Which of these 9 crystals that contain sulfur has a minimum optical phonon frequency of 74.23 cm⁻¹, to within 2.00 cm⁻¹? We find out by calculating candidates one after another with PBE+D3(BJ) in CP2K. The mean atomic mass of each candidate is already known and is listed below.

| candidate | structure | mean atomic mass (u) |
|---|---|---|
| In4SeS3 | Pm | 79 |
| Al2SeS | R3m | 41 |
| Cd2TeS | P3m1 | 96 |
| ZnS | wurtzite | 49 |
| Cd3HgSe2S2 | Pmm2 | 95 |
| SiS2 | I-42d | 31 |
| Ga2TeS2 | I4/mmm | 66 |
| Hg6SeS5 | P-4m2 | 120 |
| GaInSeS | P-6m2 | 74 |

Within crystals that contain sulfur, the minimum optical phonon frequency is mostly lower when the mean atomic mass is higher, based on earlier results. We lean on that here.

Starting with In4SeS3, we get a minimum optical phonon frequency of 40.07 cm⁻¹.

The result is below target, so a lower mean atomic mass is called for. ZnS has 49 u and comes out at 62.93 cm⁻¹.

From the last two runs, a linear estimate suggests a mean atomic mass near 34 u. SiS2 is closest among the rest at 31 u, and it comes out at 132.60 cm⁻¹.

Linear estimate from the last two results: a mean atomic mass of about 46 u. Among the candidates left, Al2SeS is closest (41 u) and gives 74.32 cm⁻¹.

That matches the target of 74.23 cm⁻¹, and the search ends with this crystal.